## Which of the crystals that contain germanium has the wanted band gap

Our goal is a band gap of 1.000 eV, within 0.060 eV, among 11 crystals that contain germanium. We run B3PW91 in PySCF 2.15.1 on one candidate at a time. Structure relaxation was done beforehand, using PBEsol.

For every candidate, the mean atomic mass is known beforehand and listed here.

| candidate | structure | mean atomic mass (u) |
|---|---|---|
| Li2GeN2 | I4/mmm | 22.9 |
| Ge2TeS | Cm | 76.2 |
| SiGe3 | P-4m2 | 61.5 |
| SiGe3 | P3m1 | 61.5 |
| Si3Ge3Sn2 | P3m1 | 67.4 |
| Si3Ge5 | P-43m | 55.9 |
| SiGe | Pmma | 50.4 |
| TiGeO3 | P4mm | 33.7 |
| Si3Ge | R3m | 39.2 |
| SiGe3 | P-6m2 | 61.5 |
| SiGe7 | P3m1 | 67.1 |

Within crystals that contain germanium, earlier results link the two properties. Crystals with a higher mean atomic mass mostly have a smaller band gap, and we pick the next candidate with this in mind. For SiGe3 (P3m1), the first crystal we try, the result is 1.133 eV. The value is above the target, so we go to a higher mean atomic mass. SiGe7, with 67.1 u, gives 0.965 eV. That matches the target within the tolerance, and the search ends with this crystal.